### Finding a crystal with a given density among crystals of space group Im-3m

We searched 12 crystals of space group Im-3m for one with a density of 4.5 g/cm³, within 0.3 g/cm³, computing the density of each candidate in turn with PBE in VASP.

The mean atomic mass, already known for every candidate, is listed below.

```
candidate  mean atomic mass (u)
Al4Cl                     28.68
Pd4Pt                    124.15
ScS4                      34.64
CaB3F4                    18.56
Ba4Er                    143.32
Ta4Ga                    158.70
SbS3                      54.48
AgRh4                    103.90
Zr4B                      75.14
Se                        78.97
PbF6                      45.88
Ge3Se5                    76.59
```

For crystals of space group Im-3m, earlier results show a higher density mostly where the mean atomic mass is higher, so this trend guides the search.

For Se, the first candidate, the density is 5.2 g/cm³.

Since the result is too high, we chose Zr4B, whose mean atomic mass is lower at 75.14 u, and obtained 6.1 g/cm³.

The result for Zr4B moved away from the target, against the rule of thumb, so the mean atomic mass is clearly not all that counts. We continued the search nonetheless. Since the result is too high, we chose SbS3, whose mean atomic mass is lower at 54.48 u, and obtained 4.3 g/cm³.

This is within the tolerance, so the crystal sought has been found after three runs.